**K (fcc): which share of K replaced by Ag gave the density we were after**

We wanted to find the share of K replaced by Ag at which K (fcc) had a density of 1.051 g/cm³, give or take 0.500 g/cm³. For that we ran PBEsol in Quantum ESPRESSO. Only the settings 0, 25, 50, 75 and 100 % are admissible for the calculations.

The first run, at 100 %, gave 10.733 g/cm³.

That first run, at the outermost setting, gave a value that was too high. Nothing lay past it, so we went the other way to 75 %, and the result was 7.194 g/cm³.

Going by a straight line through the two latest results, the target sat at roughly 32 %. The closest setting on offer was 25 %, which came out at 2.105 g/cm³.

That step went the right way but not far enough, so we went further, to 0 %. It gave 0.916 g/cm³.

So we had hit the target within the tolerance and stopped.

Between the runs, an interpolation put exactly 1.051 g/cm³ at roughly 2.8 %.